Screening of crystals of space group I-4 that contain arsenic for a target formation energy

The question addressed is which of 14 crystals of space group I-4 that contain arsenic has a formation energy of -0.2220 eV/atom, within 0.0400 eV/atom. The formation energy is calculated one candidate at a time with r2SCAN in the unnamed code. The volume per atom of each candidate, as known from earlier calculations, is listed in the following table.

| candidate | volume per atom (Å³) |
|---|---|
| MgCdSi2As4 | 23.7 |
| Mg2SiGeAs4 | 24.0 |
| MgCdPb2As4 | 29.6 |
| Al5AsN4 | 12.2 |
| Al4GaAs5 | 22.9 |
| ZnAlGaSiAs4 | 22.1 |
| Cd2GeSnAs4 | 26.8 |
| BeCdSi2As4 | 21.4 |
| MgBeSi2As4 | 21.2 |
| ZnCdSi2As4 | 22.7 |
| MgBePb2As4 | 26.1 |
| Hg2GeSnAs4 | 26.9 |
| BAsO4 | 11.4 |
| MgZnGe2As4 | 23.6 |

For crystals of space group I-4 that contain arsenic, it is known from earlier results that a larger volume per atom mostly goes with a higher formation energy. Candidates are chosen with this in mind.

A first calculation was made for MgBeSi2As4, giving -0.3171 eV/atom. Since the result was too low, ZnCdSi2As4 was chosen next for its larger volume per atom of 22.7 Å³. A value of -0.2339 eV/atom was obtained. With this result, the crystal sought is identified, and the search is stopped.